Target: a density of 6.081 g/cm³ for GeSnTe2 (Cm), within 0.020 g/cm³, reached by adjusting the share of Te replaced by Se. Each run is an r2SCAN calculation in VASP. No settings other than 0, 25, 50, 75 and 100 % are available for runs.

The search begins at 25 %, which gives 5.967 g/cm³.

The result falls short of the target. To learn the direction, a second run is made at 0 %. It gives 6.086 g/cm³.

The target is reached within the tolerance, and the search is stopped.

For exactly 6.081 g/cm³, interpolation gives about 1.1 %.